To find a crystal with an elastic constant C11 of 253.8 GPa, within 8.0 GPa, among 11 crystals that contain oxygen, we calculate the elastic constant C11 of the candidates one by one, with SevenNet-l3i5 in SevenNet 0.13.0. From earlier calculations we already know the formation energy of every candidate. They are collected here.

```
candidate	structure	formation energy (eV/atom)
NaLiTa2O6	R32	-2.6559
GaInCu2O4	P-3m1	-1.1964
Na6Se2ClO8F	Fm-3m	-1.5771
LiRePb2O6	Fm-3m	-1.4585
In2CO	P-6m2	-0.1898
GaSbO4	P3_121	-1.3941
Ca2SiCO6	R32	-2.4815
ZrSnPb2O6	R3m	-1.9156
MgZnO2	P3m1	-2.0374
LaTa2AgO7	P4/mmm	-2.5604
MgHf2ZnO6	R3	-2.8916
```

Earlier results for crystals that contain oxygen show that those with a higher formation energy mostly have a lower elastic constant C11, and this guides the choice. First we calculate MgZnO2 and obtain 187.1 GPa. That is too low, so we turn to a crystal with a lower formation energy: NaLiTa2O6, whose formation energy is −2.6559 eV/atom. It gives 249.7 GPa. With this crystal the target of 253.8 GPa is met, and the search ends after two runs.